## Finding the pressure that gives In4BrCl3 (P4/mmm) a target density

We want the pressure at which In4BrCl3 (P4/mmm) has a density of 4.948 g/cm³, give or take 0.030 g/cm³. The runs below use optB88-vdW in SIESTA. You can't pick an arbitrary value here. Runs are possible only at 0, 1.5, 3 and 4.5 GPa.

A first calculation at 4.5 GPa comes out at 5.304 g/cm³.

At this point the result is too high. The physics helps here: pressure raises the density. So 1.5 GPa is the sensible next step, and it returns 4.945 g/cm³.

That meets the target within the tolerance, and the search ends here.

Interpolated between the runs, the setting for exactly 4.948 g/cm³ is about 1.53 GPa.